From a set of 9 films that contain tin, a crystal with an electron affinity of 3.94 eV is sought, with a tolerance of 0.05 eV. The electron affinity is computed for one candidate at a time using PBE in the unnamed code. The mean nearest-neighbour distance of each candidate is known from earlier calculations and is listed below.

\begin{tabular}{lrrr}
\hline
candidate & crystal structure & film & mean nearest-neighbour distance (Å) \\
\hline
Ge2Sn3C(11-20) & P3m1 & 4.1 Å & 2.38 \\
GeSnSb2Te5(010) & Cm & 12.4 Å & 2.84 \\
Ge2SnTe2S(010) & Cm & 8.4 Å & 2.66 \\
Si3Ge3Sn2C2(010) & Cm & 3.8 Å & 2.05 \\
RbTlSnF6(11-20) & P3m1 & 6.2 Å & 2.14 \\
SnPbSe2(11-20) & R-3m & 8.7 Å & 2.82 \\
ZnSnN2(100) & Pca2\_1 & 8.9 Å & 2.00 \\
SiGe2Sn3C6(010) & Cm & 15.3 Å & 1.98 \\
MgSnO3(11-20) & R-3 & 8.0 Å & 2.02 \\
\hline
\end{tabular}

For films that contain tin, previous results indicate that the electron affinity is mostly smaller where the mean nearest-neighbour distance is larger. The next candidate is chosen on this basis. For MgSnO3(11-20), the first crystal considered, the calculation gives 5.41 eV. As the result is too high, a candidate with a larger mean nearest-neighbour distance is taken next. For Ge2SnTe2S(010) (2.66 Å), the calculation gives 3.94 eV. The value agrees with the target of 3.94 eV within the tolerance, so this crystal is the one being looked for.